Which thickness of a film with (110) faces gives BC2N (P222_1) an electron affinity of 4.351 eV? The tolerance is 0.050 eV. Runs with PBEsol in GPAW 26.7.0 settle this. Runs are available only at the following settings: 5.1, 7.7, 10.2 and 12.8 Å.

The first run, at 10.2 Å, gives 5.232 eV. The result is too high. A second point is needed to find the direction. At 7.7 Å the value is 4.686 eV.

The last step fell short. Going on to 5.1 Å gives 4.327 eV. This lies within the tolerance, and the search ends.